The goal is a density of 8.1 g/cm³, within 0.2 g/cm³. There are 11 crystals that contain oxygen to choose from, and each is calculated with PBE+D3 in SIESTA 5.4.2 only when needed. The mean atomic mass of each candidate is already known and is listed below:

```
candidate,structure,mean atomic mass (u)
Li2CdSiO4,C222_1,27
MgZn2CdO4,P4mm,41
SrCaSn2O6,Fm-3m,46
SiGeAs2O,P2_1,53
HgO,P3_221,108
Si2GeSnO8,Pmmm,31
Ag3BiO3,R3c,83
GeO2,rutile,35
GaInO2,R3m,54
Mg5ZnO6,P4/mmm,24
LuInO3,C2/m,68
```

For crystals that contain oxygen, the mean atomic mass and the density mostly rise together in earlier results, with a higher mean atomic mass going with a higher density. The choice below follows this. The search begins with HgO, whose density is 11.2 g/cm³. Since the result is too high, we pick a crystal with a lower mean atomic mass, namely LuInO3 (68 u), and get 8.0 g/cm³. Since the result lies within the tolerance, the search is over and this crystal is the one sought.